Control of the biaxial strain in the (0001) plane to set the minimum direct gap of YSc2InO6 (R3)

We determine the biaxial strain in the (0001) plane at which the minimum direct gap of YSc2InO6 (R3) reaches 3.490 eV within 0.020 eV, using LDA calculations in SIESTA 5.4.2. Calculations are available only at the following settings: 0, +0.5, +1 and +1.5 %.

Starting at +1 %, the calculation returns 3.370 eV. This is below the target. A second run at 0 % establishes the direction and gives 3.587 eV. A linear fit to the two most recent results places the target near +0.45 %. At +0.5 %, the nearest setting available, the result is 3.486 eV. This agrees with the target within the tolerance. The search ends after three runs.